Strain along [100] under uniaxial stress as a handle on the mean nearest-neighbour distance of MnFeNi9Pt (Amm2)

I looked for the strain along [100] under uniaxial stress that brings the mean nearest-neighbour distance of MnFeNi9Pt (Amm2) to 2.455 Å, within 0.002 Å, using PET-OMat-S in UPET 0.3.1. For reference, the setup only allows runs at 0, +1.5, +3 and +4.5 %.

First run: 0 %, giving 2.487 Å. Since the first run used an extreme setting and its value was too high, the search can only move one way from there. The next run, with +1.5 %, gave 2.476 Å.

From the last two runs, a linear estimate gives about +4.4 %. The next run is at +4.5 %, the closest setting available, and it gives 2.455 Å. That's within the tolerance, so the search is done.